**AlNi (CsCl type): which pressure gave the volume per atom we were after**

We wanted to find the pressure at which AlNi (CsCl type) had a volume per atom of 11.05 Å³, give or take 0.03 Å³. For that we ran r2SCAN in the unnamed plane-wave code. Only the settings 0, 3, 6, 9 and 12 GPa are admissible for the calculations.

The first run, at 0 GPa, gave 11.74 Å³. Since pressure lowers the volume per atom, and our value was too high, we went to 3 GPa next. It came out at 11.55 Å³. A straight line through the last two runs reached the target at about 10.9 GPa. The nearest setting available was 12 GPa, and it gave 11.06 Å³. This was close enough to 11.05 Å³, so no further runs were needed.